The aim is to find, among 11 crystals of two elements, one with a minimum direct gap of 0.6 eV (tolerance 0.1 eV). Candidates are calculated one by one using PW91 in VASP 6.6.1. Before these calculations, all geometries had been optimised using PBEsol. Each candidate's mean atomic mass, known in advance, is as follows.

\begin{tabular}{lr}
\hline
candidate & mean atomic mass (u) \\
\hline
CuBr (zinc blende) & 71.7 \\
Sn3N4 (P31c) & 58.9 \\
Ta2O5 (Cmmm) & 63.1 \\
ZnO (wurtzite) & 40.7 \\
SiO2 (P3\_221) & 20.0 \\
TiO2 (I4\_1/amd) & 26.6 \\
Sc2O3 (P-3m1) & 27.6 \\
Al4C3 (R-3m) & 20.6 \\
Si5Ge3 (P3m1) & 44.8 \\
TiO2 (rutile) & 26.6 \\
Ge3N4 (P31c) & 39.1 \\
\hline
\end{tabular}

Earlier results for crystals of two elements show that those with a higher mean atomic mass mostly have a smaller minimum direct gap, and this guided the choice of candidates. The first candidate is Ta2O5, with a minimum direct gap of 2.8 eV. As the result exceeds the target, the next candidate has a higher mean atomic mass. CuBr (71.7 u) yields 0.6 eV. This crystal is therefore the one sought, and the search ends here.